# Choice of biaxial strain in the (001) plane for a set minimum direct gap of SrTiO3 (cubic perovskite)

This entry seeks the biaxial strain in the (001) plane at which SrTiO3 (cubic perovskite) has a minimum direct gap of 2.74 eV. A deviation of 0.01 eV is accepted. The runs use r2SCAN in Quantum ESPRESSO 7.5. These calculations start from structures relaxed with PBEsol. Each run must use one of the settings 0, +1, +2 and +3 %.

Starting at +3 % gives a value of 2.64 eV. The first setting tried was the outermost one available. The value it produced was too low. Only one direction is left open. The next run uses +1 % and returns 2.74 eV. This is close enough to the target. No further runs are needed.